Here the search runs over 8 crystals that contain aluminium: the aim is a band gap of 1.8 eV, within 0.1 eV, and each candidate is calculated on its own with rSCAN in GPAW. The crystal structures had already been relaxed with r2SCAN+D3(BJ) before these calculations were made.

The candidates and their known values of mean atomic mass are these:

| candidate | mean atomic mass (u) |
|---|---|
| Al2SeS (P-3m1) | 41 |
| Al2TeSe (R3m) | 65 |
| Al8Te3Se3S2 (Pm) | 56 |
| AlCl3 (C2/m) | 33 |
| ScAlSe3 (P3m1) | 62 |
| Al2TeSe (P-6m2) | 65 |
| AlInTe2 (P-6m2) | 99 |
| AlGaIn2Te4 (P3m1) | 105 |

Earlier results for crystals that contain aluminium show that those with a higher mean atomic mass mostly have a smaller band gap, which helps to guide the choice.

For Al2TeSe (R3m), the first crystal calculated, the band gap is 1.2 eV.

The result falls short, pointing to a crystal with a lower mean atomic mass. We take ScAlSe3, at 62 u, and obtain 1.7 eV.

With that result, the search has found its crystal, after two runs.